## Selecting the share of Hg replaced by Cd for a given lattice parameter a in HgTe (zinc blende)

Calculations with PBE in VASP are used to find the share of Hg replaced by Cd at which the lattice parameter a of HgTe (zinc blende) matches 6.6566 Å, with a tolerance of 0.0020 Å. Runs were possible at 0, 25, 50, 75 and 100 % only, and the discussion below is confined to these settings.

At 75 %, the initial calculation yields a value of 6.6282 Å. As the value falls short of the target and the direction of change is not yet known, a second run is carried out at 50 %. It gives 6.6398 Å. The straight line defined by the last two results crosses the target at roughly 14 %. The run at 25 %, the nearest setting, gives 6.6483 Å. A linear estimate based on the last two runs places the target near 1 %. The closest setting that can be used is 0 %, and there the result is 6.6564 Å. With this result, the target of 6.6566 Å is met within the tolerance, and the search concludes after four runs.

The entries below correspond to the runs just described and are given in the order of execution.

\begin{tabular}{lr}
\hline
share replaced (\%) & a (Å) \\
\hline
75 & 6.6282 \\
50 & 6.6398 \\
25 & 6.6483 \\
0 & 6.6564 \\
\hline
\end{tabular}